Band gap of YScGa4N6 (Cm) as a function of biaxial strain in the (001) plane

We want the biaxial strain in the (001) plane at which YScGa4N6 (Cm) has a band gap of 2.71 eV, to within 0.02 eV. The runs below use PBE+SOC in SIESTA. Before these calculations, all structures had been relaxed with PBE. Keep in mind that the calculations are available at -2.4, -1.2, 0, +1.2 and +2.4 % and at no other settings.

Starting at 0 %, we obtain 2.64 eV.

Since the value is too low and one run says nothing about direction, we add a run at -1.2 %, which yields 2.72 eV. That result is close enough to the target, and the search ends.